The question is at which strain along [11-20] under uniaxial stress the mean nearest-neighbour distance of GaInSb2 (P3m1) equals 2.6848 Å, to within 0.0007 Å. It is answered by PBEsol calculations carried out in VASP. Runs are available only at the following settings: -3, -2, -1 and 0 %.

At −1 %, the calculated value is 2.6937 Å. The current result is too high. It is known that stretching a crystal usually moves its atoms apart. Accordingly, −3 % is chosen next. Result: 2.6847 Å.

The tolerance is met. No further runs are made. The exact target value of 2.6848 Å lies at about −2.98 %, according to interpolation between runs.